The task: find the share of Bi replaced by Sb at which Nb3Bi (Pm-3n) has a density of states near the Fermi level of 0.607 states/eV per atom, to within 0.008 states/eV per atom. Each run is an r2SCAN calculation in VASP 6.6.1. Keep in mind that runs can be done at 0, 25, 50, 75 and 100 % and nowhere in between.

The first run, at 100 %, gives 0.667 states/eV per atom. The first result, taken at an end of the range, was too high. That leaves settings on one side only, so we go on with 50 %, which yields 0.586 states/eV per atom. Between 50 % and 100 % the result crosses the target. At 75 %, inside that range, it is 0.626 states/eV per atom. Here the search ends without a match. The results for 50 % and 75 % bracket 0.607 states/eV per atom, but neither is close enough. The best available is 75 %, giving 0.626 states/eV per atom. Straight-line interpolation puts the target at about 63 %.